# Search over pressure for a chosen density in WC (WC type)

Question: at which pressure does the density of WC (WC type) reach 16.03 g/cm³, within 0.02 g/cm³? Answered by calculations with PBEsol in the unnamed plane-wave code. Available settings for the runs: 0, 2.5, 5 and 7.5 GPa. No other values can be run.

First run at 0 GPa: 15.81 g/cm³.

The value is too low. Pressure raises the density, so the search moves to 5 GPa, which gives 16.00 g/cm³.

The step was in the right direction but fell short. At 7.5 GPa the result is 16.09 g/cm³.

Between 5 GPa and 7.5 GPa there is no further setting, and the target 16.03 g/cm³ lies between their results without either being within tolerance. Nearest result: 16.00 g/cm³, from 5 GPa. Estimated crossing by straight line: about 5.8 GPa.